Tuning the uniaxial stress of Co2NiPtSi4 (Pm) by strain along [010] under uniaxial stress

Calculations with r2SCAN in VASP are used to find the strain along [010] under uniaxial stress at which Co2NiPtSi4 (Pm) attains a uniaxial stress of 2.0 GPa, to within 0.3 GPa. Calculations are available only at the settings -2.4, -1.2, +1.2 and +2.4 %.

The opening run is made at +2.4 % and gives 4.4 GPa. The value obtained so far is too high. Since more stretching needs more tensile stress, the next run uses -1.2 %, which gives -1.4 GPa. Following a straight line through the two latest results leads to about +0.9 %. The nearest setting, +1.2 %, produces 2.1 GPa. The target of 2.0 GPa is thereby met within the tolerance, and the search ends after three runs.